The question is which of 11 crystals that contain gallium has a transverse speed of sound of 3.355 km/s, within 0.080 km/s. The transverse speed of sound is calculated with PET-OMat-S in UPET, one candidate at a time.

The candidates are listed below together with their known mean atomic masses.

| candidate | mean atomic mass (u) |
|---|---|
| AlGa4Sb3As2 (R3m) | 82.1 |
| YGaInAs3 (C2/m) | 83.0 |
| AlGa3Co4 (Im-3m) | 59.0 |
| LuScGaAu (F-43m) | 121.7 |
| Ga3In4As7 (R3m) | 85.2 |
| Ga3AsPN (P2_1) | 54.8 |
| GaIn2BSb4 (R3m) | 99.7 |
| Mg2GaAgSe4 (I-42m) | 67.8 |
| AlGa5As6 (R3) | 68.8 |
| ScAl3Ga2N6 (P3m1) | 29.1 |
| Sc3Al3Ga2In3BN12 (P3) | 36.6 |

For crystals that contain gallium, earlier calculations indicate that the transverse speed of sound is mostly lower where the mean atomic mass is higher. The search made use of this.

A calculation for ScAl3Ga2N6, the first candidate, yields 4.716 km/s. Too high a value calls for a higher mean atomic mass, so Mg2GaAgSe4, with 67.8 u, follows and gives 1.907 km/s. The straight line connecting the two most recent results reaches the target at a mean atomic mass of about 47.9 u, so Ga3AsPN, with 54.8 u, is calculated next. It gives 3.314 km/s. This crystal is therefore the one that was sought, and the search ended there.